Finding the right biaxial strain in the (0001) plane for a chosen Fermi velocity in TaVN2 (P3m1)

We look for the biaxial strain in the (0001) plane that gives TaVN2 (P3m1) a Fermi velocity of 2.46 ×10⁵ m/s, within 0.01 ×10⁵ m/s. Each run is a PBE calculation in VASP. Runs were possible at a fixed set of settings only. These were -3, -2, -1 and 0 %.

At 0 %, the calculation gives 2.53 ×10⁵ m/s. The first run sat at one end of the range of settings, and its value was too high. That leaves only settings on one side. The next run uses -2 %. It gives 2.42 ×10⁵ m/s. A linear estimate from the last two results points to about -1.3 %. We run the closest setting, -1 %, and get 2.47 ×10⁵ m/s. This is close enough to the target of 2.46 ×10⁵ m/s. The search stops after three runs.